Among 15 films that contain barium, the task is to find one with an electron affinity of 2.41 eV, within 0.10 eV. Candidates were run with HSE06@PBE in GPAW 26.7.0, one by one. The geometries used here come from an earlier relaxation with PBEsol, not with the method that produced the tabulated values. Earlier calculations give the following values of band gap for the candidates.

| candidate | crystal structure | film | band gap (eV) |
|---|---|---|---|
| BaCSNCl(010) | P2_1/m | 11.4 Å | 5.159 |
| BaS2(010) | C2/c | 9.4 Å | 2.865 |
| BaTa2O6(100) | Pbam | 9.1 Å | 4.677 |
| BaCaTe2(110) | – | 10 Å, Ca at the surface | 2.434 |
| BaCaS2(11-20) | R-3m | 6.3 Å | 2.509 |
| BaZrS3(100) | Pnma | 14.2 Å | 2.282 |
| BaTaSbO6(11-20) | P312 | 8.1 Å | 4.178 |
| Ba2SnO4(001) | I4/mmm | 19.9 Å | 3.986 |
| BaSeS(010) | Cc | 4.8 Å | 2.771 |
| BaPbTe2(110) | – | 10 Å, Pb at the surface | 1.249 |
| BaSrI2F2(010) | P2_1/m | 6.8 Å | 4.950 |
| BaO(001) | rock salt | 8.4 Å | 3.249 |
| BaGa2As2(010) | P2_1/c | 14.8 Å | 1.424 |
| BaSrSnO4(001) | – | 13 Å, Sr at the surface | 4.153 |
| BaCa2F6(10-10) | P-3m1 | 14.0 Å | 7.555 |

For films that contain barium, previous calculations suggest a simple rule: where the band gap is larger, the electron affinity is mostly smaller. The next candidate is picked accordingly. A first calculation for BaS2(010) yields an electron affinity of 2.17 eV. Since the value is too low, the next candidate should have a smaller band gap. That is BaCaS2(11-20), at 2.509 eV, and it yields 1.84 eV. Here BaCaS2(11-20) moved the result away from the target, against expectation from the rule of thumb. The band gap alone does not settle it, and we go on. Since the value is too low, the next candidate should have a smaller band gap. That is BaGa2As2(010), at 1.424 eV, and it yields 2.40 eV. The search is finished: this is the crystal that was sought, found after three runs.